### Which of the crystals of four elements has the wanted density?

The question here is which of 11 crystals of four elements reaches a density of 5.6 g/cm³, give or take 0.1 g/cm³. We calculated the density one candidate at a time, using rVV10 in the unnamed code. We already have the mean atomic mass for all candidates. It is given in the following table.

```json
[
  {"candidate": "Zr3TiSe3S5", "structure": "P3m1", "mean atomic mass (u)": 59.90},
  {"candidate": "ScGe2SbSe5", "structure": "P3m1", "mean atomic mass (u)": 78.54},
  {"candidate": "TaWSeS3", "structure": "P3m1", "mean atomic mass (u)": 89.99},
  {"candidate": "FeSbSe2S2", "structure": "P-6m2", "mean atomic mass (u)": 66.61},
  {"candidate": "ZnGeSn2O4", "structure": "P4/nmm", "mean atomic mass (u)": 54.93},
  {"candidate": "HfVPd3Se10", "structure": "Cm", "mean atomic mass (u)": 89.23},
  {"candidate": "TaSnSe2S2", "structure": "P-3m1", "mean atomic mass (u)": 86.95},
  {"candidate": "Ba3Ti2SnO9", "structure": "Cmm2", "mean atomic mass (u)": 51.36},
  {"candidate": "Ga2GeSb2Se7", "structure": "P3m1", "mean atomic mass (u)": 84.03},
  {"candidate": "Al2B2SbN3", "structure": "P-6m2", "mean atomic mass (u)": 29.92},
  {"candidate": "ZrTiP2Cl2", "structure": "Pm", "mean atomic mass (u)": 45.32}
]
```

Among crystals of four elements, earlier results show that a higher density is mostly found where the mean atomic mass is higher. This guided our choice.

1. We started with TaSnSe2S2, which gives 6.2 g/cm³.
2. This is too high, so next we tried a crystal with a lower mean atomic mass: ScGe2SbSe5, whose mean atomic mass is 78.54 u. It gives 5.2 g/cm³.
3. Following a straight line through the last two points, the target should be at a mean atomic mass of roughly 81.90 u. Ga2GeSb2Se7 (84.03 u) is the closest remaining candidate, and it gives 5.5 g/cm³.

This crystal fits the target of 5.6 g/cm³, and the search ends after three runs.